Using HSE06@PBE in GPAW 26.7.0, we calculate the minimum direct gap of 11 crystals that contain molybdenum one by one until one reaches 2.0 eV, within 0.1 eV. Before these calculations, the structures had been relaxed with another method, rev-vdW-DF2.

The mean atomic mass of each candidate is already known and is listed in the table below.

```
candidate,structure,mean atomic mass (u)
WMoO6,Amm2,46.97
MoSiAs2O8,Pm,33.49
Mo2Te3Se,P-6m2,108.95
W2Mo2Te7Se,Pm,127.65
Mo4Te5Se3,P3m1,104.89
Mo2SeS3,Cm,61.18
WMoO6,Pmc2_1,46.97
Mo4Te3Se5,Pm,96.79
MoTeS,Pm,85.20
MoSnO5,P2_1/m,42.09
WMoSe3S,P3m1,91.46
```

For crystals that contain molybdenum, previous results suggest a simple guide: where the mean atomic mass is higher, the minimum direct gap is mostly smaller. The candidates are picked with this in mind.

1. For W2Mo2Te7Se, the first candidate, the calculated minimum direct gap is 1.3 eV.
2. The result falls short, and the next choice is Mo2Te3Se, whose mean atomic mass of 108.95 u is lower. It yields 1.1 eV.
3. With Mo2Te3Se the value moved away from the target. The mean atomic mass is a useful guide but not a complete one, so we continue. Since the result lies below the target, we turn to a crystal with a lower mean atomic mass. This is MoTeS, at 85.20 u, and it gives 1.1 eV.
4. That is too low, so the next candidate has a lower mean atomic mass: WMoO6 (Amm2), with 46.97 u. It gives 2.5 eV.
5. A straight line through the last two results puts the target at a mean atomic mass of about 60.62 u. Of the candidates left, Mo2SeS3 comes nearest (61.18 u), and it gives 2.0 eV.

This crystal is the one that was looked for, so the search ends here.